Screening crystals that contain cobalt by formation energy

This entry searches 10 crystals that contain cobalt for one with a formation energy of −0.51 eV/atom, allowing 0.03 eV/atom. I calculate candidates in turn with LDA, using SIESTA.

The following table shows the mean nearest-neighbour distance of the candidates, as obtained in earlier calculations.

| candidate | structure | mean nearest-neighbour distance (Å) |
|---|---|---|
| CoPd2PtSi4 | Pm | 2.34 |
| Al3Co2 | P-3m1 | 2.38 |
| Ti3Co3Si2Ge | P-6 | 2.38 |
| CoNiSi2 | Pmn2_1 | 2.24 |
| Co2SeS | P3m1 | 2.14 |
| CoPtSiGe | Pmn2_1 | 2.36 |
| Al6Co2Ni | P-3m1 | 2.40 |
| Co5CuPt2 | P3m1 | 2.46 |
| MnCoPd2 | C2/m | 2.59 |
| CoNiCu2 | P3m1 | 2.42 |

The choice is guided by earlier results for crystals that contain cobalt. In these, crystals with a larger mean nearest-neighbour distance mostly also have a higher formation energy. MnCoPd2 is calculated first and gives 0.15 eV/atom. Since the value is too high, a smaller mean nearest-neighbour distance is needed. CoPtSiGe has 2.36 Å and gives −0.49 eV/atom. With this, the crystal that meets the target of −0.51 eV/atom is found, and the search ends.